Search over pressure for a target lattice parameter a of LiCl (rock salt)

The pressure giving a lattice parameter a of 4.9193 Å ± 0.0100 Å for LiCl (rock salt) is sought. Runs are made with PBE in Quantum ESPRESSO. No settings other than 0, 2, 4 and 6 GPa can be run.

Run 1, at 0 GPa: 5.1502 Å. The value so far is too high. Since pressure usually shortens the lattice parameters, the next setting was taken on the side this indicates: 2 GPa, which gave 5.0558 Å.

The last two runs, joined by a straight line, put the target near 4.9 GPa. At 4 GPa, the nearest available setting, 4.9802 Å is obtained. The linear estimate is about 5.6 GPa. Nearest setting: 6 GPa. Result: 4.9170 Å. The result lies within the tolerance of the target, so the search was ended after four runs.